Setting the volume per atom of Si3Ge4Sn (Pmm2) by strain along [001] under uniaxial stress

At what strain along [001] under uniaxial stress does the volume per atom of Si3Ge4Sn (Pmm2) reach 22.82 Å³, within 0.01 Å³? Calculations with r2SCAN in VASP 6.6.1 answer this. The choice of setting is limited to -1.5, -1, -0.5 and 0 %.

The first run, at 0 %, gives 22.93 Å³. So far the result is too high. We know that stretching a crystal usually gives it more volume. That points to -1 %, which gives 22.82 Å³. This is within the tolerance. The search ends.